This workflow searches 13 crystals of space group Pm for a Young's modulus of 35.42 GPa, accepting results within 7.00 GPa. Each candidate is calculated in turn with MACE-MPA-0+D3(BJ) in MACE.

The mean nearest-neighbour distance of each candidate is known from earlier calculations and is listed below.

```
candidate    mean nearest-neighbour distance (Å)
Zr3HfO8                                   2.1104
Al2GaIn2P5                                2.4051
SiGeSnN4                                  1.8501
Al4Ga2As3P3                               2.3801
MgZn2CdO4                                 2.0043
MgZn2CdSe4                                2.4947
Mg2Zn3Cd3O8                               2.0210
BiSb3Te6                                  3.0363
Bi4Te3Se2S                                2.9279
MgZn2CdTe4                                2.6929
MgZn2CdS4                                 2.3673
BiSb6AsSe12                               2.7958
SiGe2SnO8                                 1.8715
```

The search draws on a trend seen in earlier results for crystals of space group Pm, where a larger mean nearest-neighbour distance mostly comes with a lower Young's modulus.

For the first candidate, Al2GaIn2P5, the result is 103.69 GPa.

Too high. The next choice is MgZn2CdTe4, whose mean nearest-neighbour distance of 2.6929 Å is larger, and it yields 41.34 GPa.

As this falls within the tolerance, the search ends with this crystal after two runs.